## Finding the share of Al replaced by Sc that gives AlN (zinc blende) a chosen Poisson's ratio

What share of Al replaced by Sc brings the Poisson's ratio of AlN (zinc blende) to 0.330? We accept anything within 0.006 and find it with r2SCAN calculations in the unnamed code. The list of possible settings is short: 0, 25, 50, 75 and 100 %. Nothing outside that list can be run.

At 0 %, our first calculation comes out at 0.240.
Since the first run sat at one end of the range and its value was already too low, there is only one direction left to go. So we move to 25 %, which gives 0.298.
From the last two runs, a linear estimate says about 39 %. We go to 50 %, as close as we can get, and the result is 0.334.
This is close enough to 0.330, and we can stop after three runs.